We screen 9 crystals that contain arsenic for a volume per atom of 21.98 Å³, within 0.50 Å³, calculating one candidate after another with MACE-MPA-0 in MACE 0.3.16.

The table lists the known mean atomic mass of every candidate.

| candidate | structure | mean atomic mass (u) |
|---|---|---|
| GaBAs2 | F-43m | 57.59 |
| Al2Ga2AsP3 | R3m | 45.16 |
| AlB4AsP4 | Imm2 | 26.90 |
| SrNi2As2 | I4/mmm | 70.97 |
| SrAs2O6 | P-31m | 37.05 |
| Ga2InAs3 | P3m1 | 79.84 |
| AlGa4In3As8 | R3m | 78.11 |
| Al3GaInAs2P3 | Pm | 50.83 |
| SrBiAsO6 | P312 | 51.95 |

In crystals that contain arsenic, earlier results link a higher mean atomic mass mostly to a larger volume per atom. This trend guides which candidate comes next. The volume per atom of SrBiAsO6, the first candidate, comes out as 14.78 Å³. To raise the result, AlGa4In3As8 is chosen for its higher mean atomic mass of 78.11 u. It gives 25.96 Å³. A straight line through the last two points meets the target at a mean atomic mass of about 68.80 u, so SrNi2As2 (70.97 u) is next. It gives 17.95 Å³. Search outcome: none found. The rule guiding the search, together with the values obtained so far, points to a mean atomic mass from 70.97 u to 78.11 u. None of the remaining candidates lies in this interval. The nearest value, 25.96 Å³, was obtained for AlGa4In3As8.